### SrCa5 (C2/m): reaching a set lattice parameter b by adjusting share of Sr replaced by Ba

My target is a lattice parameter b of 12.05 Å for SrCa5 (C2/m), with a tolerance of 0.01 Å. I vary the share of Sr replaced by Ba and calculate each setting with r2SCAN in the unnamed code. Runs are possible only at 0, 33.3, 66.7 and 100 %, so the answer has to come from these settings.

I started at 33.3 %, which gives 12.01 Å. The result lies below the target. To find out which way to go, I added a run at 66.7 %, with a result of 12.06 Å. This result lies within the tolerance, and I ended the search at this point. To reach exactly 12.05 Å, the interpolated setting would be about 60.0 %.